The share of Ru replaced by Pt at which Ru (hcp) reaches the target density of states near the Fermi level

At which share of Ru replaced by Pt does the density of states near the Fermi level of Ru (hcp) reach 1.49 states/eV per atom, within 0.03 states/eV per atom? Calculations with PBEsol in VASP are used to find out. The accessible settings are limited to 0, 25, 50, 75 and 100 %.

At 0 %, the starting point, the result is 0.80 states/eV per atom.

A value too low at the extreme setting leaves settings on one side only. Of these, 25 % comes next. Its result is 1.06 states/eV per atom.

A straight line through the last two runs reaches the target at about 66 %. The nearest available setting is 75 %, which gives 1.49 states/eV per atom.

This is within the tolerance, and the search ends.

The table gives every run in order of execution.

| share replaced (%) | DOS within 0.4 eV of the Fermi level (states/eV per atom) |
|---|---|
| 0 | 0.80 |
| 25 | 1.06 |
| 75 | 1.49 |